Which of 10 crystals that contain silicon has an effective hole mass of 1.34 mₑ, within 0.06 mₑ? We answer this by calculating one candidate at a time with PBEsol in GPAW.

For each candidate, the minimum direct gap is known from previous calculations, as listed here.

| candidate | structure | minimum direct gap (eV) |
|---|---|---|
| TiSiO4 | Cmmm | 1.09 |
| Si3GeO8 | R-3 | 2.85 |
| Si2GePbO8 | C2/m | 1.33 |
| SiGeSn2O8 | Imm2 | 1.66 |
| Si9Sn | I-4 | 1.09 |
| Si5Ge2SnC4 | R3 | 0.62 |
| Si7SnC8 | Pm | 1.53 |
| Si7SnC8 | P3m1 | 2.41 |
| K3SiH7 | P4/mbm | 2.92 |
| ZnAg2SiTe4 | I-4 | 0.58 |

Earlier results for crystals that contain silicon show that those with a larger minimum direct gap mostly have a larger effective hole mass. This guides the choice of the next candidate.

1. For Si5Ge2SnC4, the first candidate, the effective hole mass is 0.40 mₑ.
2. Since we are below the target, we move to a larger minimum direct gap. SiGeSn2O8, at 1.66 eV, gives 1.36 mₑ.

That meets the target of 1.34 mₑ, so the search stops with this crystal.